### Setting the number of layers to match a wanted electron affinity for PbI2 (Cmce)

Goal of this workflow: an electron affinity of 3.914 eV (within 0.005 eV) for PbI2 (Cmce), reached by adjusting the number of layers. Each run is an LDA calculation in GPAW. Structure relaxation was done in an earlier step, using rev-vdW-DF2. You can choose from 1, 2, 3 and 4 layers. Other settings cannot be run.

Running at 3 layers first, we obtain 3.896 eV. Too low so far. A second run at 2 layers will show which direction to take, and it gives 3.871 eV.

Since the value moved away from the target, we switch direction and calculate at 4 layers, which gives 3.911 eV. That is close enough to 3.914 eV, and the search ends after three runs.